For Mg2TiO4 (Imma), the biaxial strain in the (001) plane that gives a mean nearest-neighbour distance of 1.9708 Å, within 0.0004 Å, is sought with rigid-ion Morse calculations in LAMMPS. Runs can be made at -1.5, 0, +1.5 and +3 % and at no other settings.

Starting at 0 % gives 1.9647 Å. It is known that stretching a crystal usually moves its atoms apart. With the current value too low, the next setting is +3 %, giving 1.9709 Å. That is close enough to 1.9708 Å, within tolerance, so no further run is made.